The aim was to find the strain along [010] under uniaxial stress at which SiGe (Ama2) attained a maximum zone-centre phonon frequency without LO shift of 471.5 cm⁻¹ within 0.5 cm⁻¹. Calculations were performed with PBEsol in GPAW. Only the settings -2, -1, 0, +1 and +2 % were available for the calculations.

The first run, at 0 %, gave 468.7 cm⁻¹.

With the value below the target and only one run available, the direction was unknown. A second run at −1 % gave 471.5 cm⁻¹. This met the target of 471.5 cm⁻¹ within the tolerance, completing the search after two runs.